## Screening crystals of space group Cm for their minimum direct gap

Among 10 crystals of space group Cm, which one has a minimum direct gap of 1.788 eV to within 0.100 eV? We calculate the minimum direct gap with PBEsol in VASP, taking one candidate at a time.

As a starting point, earlier calculations supply the volume per atom of each candidate, summarised below.

| candidate | volume per atom (Å³) |
|---|---|
| Hf3Ti3N4O6 | 12.51 |
| ZrHf2Pb3O9 | 14.24 |
| Hf2Sn2SeS7 | 23.10 |
| Al4GaB3P8 | 16.86 |
| MgZnS2 | 20.86 |
| Al5GaSb4P2 | 25.98 |
| AlGa7As5P3 | 21.73 |
| SnPb2Te2Se | 30.94 |
| ZrSnPb2O6 | 14.13 |
| Hf2N2O | 11.62 |

To guide the choice, we rely on earlier results for crystals of space group Cm: in these, a larger volume per atom is mostly found together with a smaller minimum direct gap.

The search opens with SnPb2Te2Se, which gives 0.164 eV.

To raise the value, the next candidate is MgZnS2, with a smaller volume per atom, namely 20.86 Å³. Its result is 2.720 eV.

A straight line through the last two results puts the target at a volume per atom of about 24.54 Å³. Of the candidates left, Hf2Sn2SeS7 comes nearest, at 23.10 Å³, and it gives 0.200 eV.

A linear estimate based on the last two points places the target at a volume per atom of roughly 21.69 Å³. We therefore calculate AlGa7As5P3, whose volume per atom of 21.73 Å³ is closest, and obtain 0.909 eV.

The search ends here without a match. Taken together, the results so far and the rule that guided the search place the wanted crystal at a volume per atom between 20.86 Å³ and 21.73 Å³. However, none of the candidates still untried falls in that interval. The nearest result came from AlGa7As5P3, with 0.909 eV.